To establish the strain along [001] under uniaxial stress that gives Mg2SiGeO6 (Cc) a volume per atom of 11.206 Å³, within 0.020 Å³, a series of MACE-MPA-0 calculations is run in MACE 0.3.16. Calculations are available only at -2.4, -1.2, 0, +1.2 and +2.4 %.

The search begins at 0 %, where the result is 10.978 Å³. So far the result is too low. It is known that stretching a crystal usually gives it more volume. The search therefore moves to +2.4 %, and the result there is 11.197 Å³. This satisfies the tolerance. The search therefore ends, having required two runs in total.